We search for the biaxial strain in the (001) plane that brings the strain normal to the plane of GdRu2 (cubic Laves) to -1.892 %, with a tolerance of 0.400 %. Each run uses LDA in VASP 6.6.1. The choice of settings is limited to -2.4, -1.2, +1.2 and +2.4 %.

Starting at -1.2 % gives 2.070 %. It is known that a crystal that is stretched in a plane usually gets thinner across it. The value so far is too high, so the next run uses +2.4 %, with a result of -3.750 %. A straight line through the last two points hits the target at about +1.3 %. At +1.2 %, the closest available, we obtain -1.937 %. The deviation from the target of -1.892 % is within the tolerance, so no further runs are needed.

For reference, the runs described so far appear below in the order they were made.

```
strain (%),normal strain (%)
-1.2,2.070
2.4,-3.750
1.2,-1.937
```